Calculations with MACE-MPA-0 in MACE are used to search 16 crystals that contain hafnium for a mean nearest-neighbour distance of 1.721 Å, within 0.030 Å. One candidate is calculated at a time. The mean atomic masses of the candidates are known beforehand and are tabulated below.

```
candidate   structure  mean atomic mass (u)
ZrHf4C4N          R3m                  86.7
Ba3HfTi2O9       Cmm2                  55.3
SrCaHfTiO6        I-4                  45.0
BaNaHfBiO6      F-43m                  64.4
HfSiO4           Fmmm                  45.1
Hf2Pb3O7       I4/mmm                  90.9
HfTiMo2CN3       P3m1                  59.0
Hf3NiSi4           Pm                  88.3
MgHfSi2O7          C2                  33.7
HfSn3Se8           P1                  97.2
HfGeO4         P4/nbm                  52.5
Hf3Ge3N8          P-6                  61.8
HfSiGePbO8         P2                  51.2
Hf2GeO6          Immm                  58.4
Hf3C2            R-3m                 111.9
HfWSiC            R3m                 100.6
```

For crystals that contain hafnium, earlier results indicate that the mean nearest-neighbour distance is mostly larger where the mean atomic mass is higher. This trend is used to select the next candidate.

The first candidate is HfSn3Se8, whose mean nearest-neighbour distance comes out as 2.702 Å. To lower the result, the next crystal has a lower mean atomic mass: MgHfSi2O7, at 33.7 u. Its calculation gives 1.717 Å. The crystal sought has thus been found after two runs.